**Locating a crystal of required ionisation energy among films with (110) faces**

A crystal is sought among 12 films with (110) faces whose ionisation energy lies within 0.20 eV of 4.00 eV. The candidates are calculated in turn with HSE06@PBE, run in GPAW. The crystal structures were relaxed beforehand with PBEsol. For each candidate, the table lists the band gap obtained in earlier calculations.

| candidate | crystal structure | film | band gap (eV) |
|---|---|---|---|
| NaF(110) | rock salt | 9.8 Å | 7.0 |
| BeO(110) | P4_2/mnm | 4.9 Å | 6.8 |
| Li4PC2N3(110) | Amm2 | 4.0 Å | 4.1 |
| GeSe2(110) | I-42d | 12.2 Å | 2.3 |
| GaPO4(110) | C222_1 | 5.0 Å | 6.4 |
| Cd2SeS(110) | – | 9 Å, S at the surface | 2.2 |
| BaTe(110) | – | 10 Å, Ba at the surface | 2.3 |
| MgO(110) | rock salt | 10.4 Å | 3.7 |
| C(110) | diamond | 6.3 Å, H-capped | 3.0 |
| Ca3BN3(110) | P4/mmm | 5.0 Å | 1.8 |
| BN(110) | zinc blende | 19.1 Å | 4.0 |
| GaP(110) | zinc blende | 3.8 Å | 2.6 |

The choice is guided by a trend seen in earlier results for films with (110) faces: where the band gap is larger, the ionisation energy is mostly higher.

1. The search begins with NaF(110), and the result is 8.08 eV.
2. Since the value exceeds the target, we turn to a crystal with a smaller band gap, C(110) (3.0 eV). Its result is 3.89 eV.

The search ends here after two runs: this crystal meets the target.